r2SCAN calculations in the unnamed code locate the biaxial strain in the (111) plane that gives YZn (CsCl type) an in-plane stress of 1.3 GPa, within 0.3 GPa. We can run calculations only at -2, -1, +1 and +2 %.

Starting at -1 %, the result is -1.5 GPa. The current result is too low, and more stretching needs more tensile stress. The search therefore tries +2 % next and obtains 2.7 GPa. The linear estimate from the last two runs puts the target near +1.0 %. We run the closest setting, +1 %, and get 1.4 GPa. The result lies within the tolerance, which ends the search after three runs.